The task is to find the share of Cl replaced by Br that gives Ca2AsCl (P3m1) a band gap of 1.533 eV. The result may differ from the target by 0.005 eV. Each run uses LDA in GPAW. All structures had already been relaxed with PBEsol. This is a different method from the one used for the values. The only settings that can be computed are 0, 33.3, 66.7 and 100 %.

The first setting tried is 33.3 %. The calculation gives 1.567 eV. This is too high. With one run, the right direction is unknown. The second run uses 0 %. Its result is 1.531 eV.

This meets the target. At 0 %, the value is 1.531 eV. Between the runs, the value would be exactly 1.533 eV at about 1.8 %, by interpolation.